From 13 lead-doped crystals, a crystal is to be identified whose substitution energy is 1.38 eV, within 0.10 eV. The substitution energy is obtained one candidate at a time from SevenNet-l3i5 calculations in SevenNet 0.13.0.

Earlier calculations give the following values of distance to the site's neighbours for the candidates.

```
candidate,crystal structure,defect,mean distance to neighbours (Å)
AlInCu2S4,I-4,"Pb-doped, cell of 32 atoms",2.796
NaBi2,cubic Laves,"Pb-doped, cell of 24 atoms",3.284
Sr2HfSnO6,C2/m,"Pb-doped, cell of 40 atoms",2.156
Si2GeSn,P3m1,"Pb-doped, cell of 36 atoms",2.685
InP,zinc blende,"Pb-doped, cell of 54 atoms",2.687
Pd9Sn2Bi,P4/mmm,"Pb-doped, cell of 24 atoms",2.899
In,bcc,"Pb-doped, cell of 32 atoms",3.377
Y3Sc2AlN6,P3m1,"Pb-doped, cell of 36 atoms",2.409
Al4Ga2Sb5As,P3m1,"Pb-doped, cell of 48 atoms",2.934
GaInCuAgSe4,I-4,"Pb-doped, cell of 32 atoms",2.926
ScAlBi2O6,R-3,"Pb-doped, cell of 40 atoms",2.650
Al5Cu,P-3m1,"Pb-doped, cell of 24 atoms",2.908
NaZnAs,P4/nmm,"Pb-doped, cell of 24 atoms",2.857
```

The choice is guided by earlier results for lead-doped crystals: where the distance to the site's neighbours is larger, the substitution energy mostly takes a smaller value. Starting with Pb-doped Al4Ga2Sb5As, the calculated substitution energy is 0.72 eV. To raise the result, the search moves to a smaller distance to the site's neighbours: Pb-doped AlInCu2S4, with 2.796 Å, gives 1.37 eV. As this agrees with the target value of 1.38 eV within the tolerance, this crystal is the one sought.